### Tuning the strain normal to the plane of Ti2AlN (P6_3/mmc) by biaxial strain in the (0001) plane

At which biaxial strain in the (0001) plane does the strain normal to the plane of Ti2AlN (P6_3/mmc) come to -0.824 %, within 0.100 %? We answer this with calculations using WC in Quantum ESPRESSO 7.5. We restrict the calculations to the settings -2.4, -1.2, +1.2 and +2.4 %, since the setup admits no others.

Starting at +2.4 %, we find -1.458 %. So far the value is too low. We know that a crystal that is stretched in a plane usually gets thinner across it. The next run therefore uses -1.2 % and returns 0.772 %. A linear estimate from the last two runs places the target near +1.4 %. We run at +1.2 %, the closest setting available, and obtain -0.765 %. The value falls within the tolerance. We stop the search.